This section finds the strain along [0001] under uniaxial stress that gives Ta2CN (P-6m2) a mean nearest-neighbour distance of 2.2205 Å, within 0.0010 Å. All runs used SCAN as implemented in VASP 6.6.1. Only -1.2, 0, +1.2 and +2.4 % are available as settings for the runs.

The run at 0 % gives 2.2290 Å. It is known that stretching a crystal usually moves its atoms apart. The result so far was too high, so the next setting was −1.2 %. This gave 2.2211 Å. The search stops here, since the result matches 2.2205 Å within the tolerance.